**Tuning the volume per atom of SiO2 (rutile) by strain along [001] under uniaxial stress**

Using PBEsol in GPAW, we looked for the strain along [001] under uniaxial stress at which the volume per atom of SiO2 (rutile) comes to 7.93 Å³, allowing a deviation of 0.01 Å³. Calculations are available only at -3, -2, -1 and 0 %, so the answer is limited to these settings.

The first run, at 0 %, gives 7.96 Å³.

So far the result is too high. Because stretching a crystal usually gives it more volume, the search continued with -1 % and obtained 7.92 Å³.

The result falls within the tolerance, so no further runs are needed. In total the search took two runs.

By interpolation between the runs, 7.93 Å³ itself corresponds to about -0.75 %.